**Screening crystals of four elements by their effective electron mass**

Among 16 crystals of four elements, one is sought whose effective electron mass is 0.50 mₑ within 0.03 mₑ. Calculations with PBE+D3 in CP2K are run on one candidate after another. Relaxation of the structures was done separately, with PBE. We have the band gap for all candidates from earlier calculations. They are listed here.

\begin{tabular}{lrr}
\hline
candidate & structure & band gap (eV) \\
\hline
Al2B3PN4 & Imm2 & 1.0 \\
Al2GaIn3N6 & Cm & 0.8 \\
Cs2CaZnBr6 & Fm-3m & 2.4 \\
Mg10ZnCdO12 & P-1 & 2.9 \\
Al6GaAs6N & Imm2 & 1.0 \\
CaLiInF6 & P-31c & 5.5 \\
Mg2ZnCdO4 & Imm2 & 0.6 \\
K2Na3Ag3Se4 & Cm & 0.9 \\
Al2GaInO6 & Cm & 2.2 \\
AlGa3In2N6 & P3m1 & 0.5 \\
KNaAg2Se2 & Cm & 0.5 \\
SiGe3Sn2N8 & C2 & 1.2 \\
MgZnAl4O8 & F-43m & 4.3 \\
Li4SiGeS6 & Cm & 2.3 \\
AlGa2SbAs2 & Cm & 0.3 \\
MgAl4SnO8 & F-43m & 1.5 \\
\hline
\end{tabular}

Earlier results for crystals of four elements show that those with a larger band gap mostly have a larger effective electron mass. We use this to choose the next candidate. We start with Mg2ZnCdO4 and get 0.21 mₑ. That is below the target. A crystal with a larger band gap should help, so Al2B3PN4 (1.0 eV) is next, giving 0.52 mₑ. This is the one. No further candidates are needed.